At what share of Sn replaced by Sb does the distance to the site's neighbours of Si3GeSn4 (Pm) reach 2.754 Å, within 0.003 Å? Calculations with PBE in VASP 6.6.1 answer this. For this search, the available settings are 0, 6.25, 12.5 and 25 %. Values in between cannot be calculated.

First try: 0 %. This gives 2.688 Å.

Because the first run sat at the end of the range and came out too low, only one side can be searched. 12.5 % is tried next. It yields 2.754 Å.

It meets the tolerance. In total the search took two runs.